For InCo2Sb (P2_1), the question is which strain along [001] under uniaxial stress brings the volume per atom to 15.08 Å³ within 0.01 Å³. Calculations with PBEsol in VASP were used to find out. In practice, runs were possible at the following settings and no others: -1.5, -0.75, 0, +0.75 and +1.5 %.

I started at 0 %, which gives 15.11 Å³. It is known that stretching a crystal usually gives it more volume. As the result up to this point was too high, this pointed towards -0.75 %, which gave 15.08 Å³. This lies close enough to the target of 15.08 Å³, and the search was therefore stopped after two runs.